Tuning the minimum direct gap of PbTiO3 (I4/m) through the strain along [001] under uniaxial stress

This search targets a minimum direct gap of 2.676 eV (within 0.010 eV) for PbTiO3 (I4/m) by varying the strain along [001] under uniaxial stress. All runs use r2SCAN in VASP. I could only run calculations at -3.6, -2.4, -1.2 and 0 %, so the answer is restricted to these settings.

I begin at 0 %, where I find 2.619 eV. I began at an extreme of the setting range and obtained a value below the target. That left settings on one side only, and I continued with -2.4 %, which yielded 2.752 eV.

From a linear estimate based on the last two runs, I expect the target near -1.0 %. I run the closest available setting, -1.2 %, and obtain 2.678 eV. The result agrees with 2.676 eV within the tolerance, which concluded the search. In total I made three runs.